We want to find the biaxial strain in the (0001) plane at which the bulk modulus of SiGe (wurtzite) reaches 96 GPa, within 1 GPa. To answer this, we run PBEsol calculations in Quantum ESPRESSO 7.5. Only the following settings can be computed: -2.4, -1.6, -0.8 and 0 %.

A first run at -0.8 % gives a value of 86 GPa. That lies below the target. To see which direction helps, we add a run at -2.4 %, and obtain 96 GPa. The result is within the tolerance of the target value, so no further runs are needed. In total the search took two runs.